To identify which of 11 films that contain platinum reaches a surface energy of 2.41 J/m², within 0.06 J/m², the candidates are calculated in turn with EAM in LAMMPS 22 Jul 2025.

The mean nearest-neighbour distance of each candidate is known from earlier calculations and is listed below.

| candidate | crystal structure | film | mean nearest-neighbour distance (Å) |
|---|---|---|---|
| AgAu2Pt3(010) | Amm2 | 6.9 Å | 2.65 |
| CuPt2W(110) | P4/mmm | 5.9 Å | 2.69 |
| AgAuPt2(010) | C2/m | 5.6 Å | 2.63 |
| CoNiPt2(110) | Pmmm | 8.6 Å | 2.56 |
| Au8Pt(001) | I4/mmm | 4.1 Å | 2.69 |
| FeCoPt(100) | Imm2 | 5.3 Å | 2.48 |
| AuPt(110) | P4/mmm | 7.9 Å | 2.75 |
| CoCuPt(11-20) | P3m1 | 5.3 Å | 2.50 |
| CoNiPt(100) | P4/nmm | 3.9 Å | 2.49 |
| Pt2Mo(010) | Immm | 9.8 Å | 2.71 |
| Ni4PdPt2(11-20) | R3m | 6.6 Å | 2.51 |

Earlier results for films that contain platinum show that a larger mean nearest-neighbour distance mostly goes with a lower surface energy. This is used to guide the choice.

1. As the first candidate, CoNiPt(100) is calculated, and its surface energy comes out as 2.64 J/m².
2. The value lies above the target. The next candidate, Ni4PdPt2(11-20), has a larger mean nearest-neighbour distance (2.51 Å) and yields 2.09 J/m².
3. From a linear estimate through the last two results, the target corresponds to a mean nearest-neighbour distance of about 2.50 Å. The closest remaining candidate is CoCuPt(11-20), with 2.50 Å, which yields 2.42 J/m².

This crystal matches the target of 2.41 J/m², and the search is stopped.